## Which share of Ge replaced by Si brings NbCoGe (half-Heusler) to the set longitudinal speed of sound

This search looks for the share of Ge replaced by Si that brings the longitudinal speed of sound of NbCoGe (half-Heusler) to 6.64 km/s, within 0.04 km/s, using r2SCAN in VASP 6.6.1. Runs are possible only at 0, 25, 50, 75 and 100 %.

A first calculation at 100 % yields 7.31 km/s. Since the first run was at the end of the range and already came out too high, the search can move in one direction only. 50 % gives 6.87 km/s. A linear estimate from the last two runs points to about 24 %. The closest available setting, 25 %, gives 6.65 km/s. The search ends with this run, as the result lies within the tolerance.